### Which of the crystals that contain fluorine has the wanted density

Which of 12 crystals that contain fluorine has a density of 9.73 g/cm³, within 0.40 g/cm³? The density is calculated with PBE in VASP, one candidate at a time.

The mean atomic mass of each candidate is known in advance, as the table shows:

\begin{tabular}{lrr}
\hline
candidate & structure & mean atomic mass (u) \\
\hline
CaClF & P4/nmm & 32 \\
Hf6F & P1 & 156 \\
ZrBeF4 & F-43m & 29 \\
TiClF & P6\_3mc & 34 \\
SnF3 & P4mm & 44 \\
ScF6 & P6/mmm & 23 \\
Li3SeF & P6\_3/mmc & 24 \\
Ta3F2 & R-3c & 116 \\
Ge4F & P6/mmm & 62 \\
Si4F & P6mm & 26 \\
Hg2TeF2 & Pbam & 113 \\
AuCF & P4/mmm & 76 \\
\hline
\end{tabular}

For crystals that contain fluorine, the mean atomic mass and the density tend to rise together. Earlier results show that a higher mean atomic mass mostly means a higher density. The search follows that hint. The first candidate is AuCF. Its density comes out at 9.06 g/cm³. The result is too low. The next pick is Hg2TeF2, with a higher mean atomic mass of 113 u. It returns 9.95 g/cm³. That result is close enough to the target of 9.73 g/cm³. The search ends with this crystal.